**Effective electron mass across crystals that contain oxygen**

This entry looks for an effective electron mass of 0.91 mₑ, to within 0.04 mₑ, among 13 crystals that contain oxygen, calculating one candidate at a time with PBEsol+D3 in SIESTA. Structures were relaxed beforehand with PBE.

Previous calculations give these minimum direct gaps for the candidates.

```
candidate,structure,minimum direct gap (eV)
MgAl4CdO8,F-43m,3.43
MgGa4CdO8,F-43m,2.09
MgCO3,Pnma,4.42
BaCO3,Pnma,4.27
Zn4SiGeO8,I-4,2.31
CaCO3,Pnma,4.58
Mg4Zn3O7,R3m,2.26
Mg2ZnCdO4,P3m1,0.72
LiBiO3,R-3c,0.46
SrCO3,Pnma,4.52
Si3Ge2O10,C2,4.57
Mg3CdO4,P3m1,1.09
MgZn3Cd2O6,C222,0.57
```

Previous data on crystals that contain oxygen link a larger minimum direct gap to a larger effective electron mass in most cases, and that steers which candidate comes next.

First candidate: MgAl4CdO8, with an effective electron mass of 0.33 mₑ. Since this falls short, a candidate with a larger minimum direct gap is chosen: Si3Ge2O10 (4.57 eV), which returns 0.92 mₑ. Close enough to 0.91 mₑ. This crystal is the one, found after two runs.